The mean nearest-neighbour distance of TiPtSi (half-Heusler) should reach 2.538 Å, within 0.001 Å. The biaxial strain in the (001) plane needed for this is found from r2SCAN calculations in VASP. Calculations are available only at the following settings: -2.4, -1.6, -0.8 and 0 %.

A first run is made at 0 %. It gives 2.542 Å. The value so far is too high. Since stretching a crystal usually moves its atoms apart, the next run uses -1.6 %, which gives 2.531 Å. A straight line through the last two runs reaches the target at about -0.58 %. The nearest available setting, -0.8 %, gives 2.536 Å. The target of 2.538 Å falls between the results for -0.8 % and 0 %, which are neighbours among the available settings. Neither result is within the tolerance, so the search ends without a match. The nearest value, 2.536 Å, comes from -0.8 %, and linear interpolation places the target at about -0.53 %.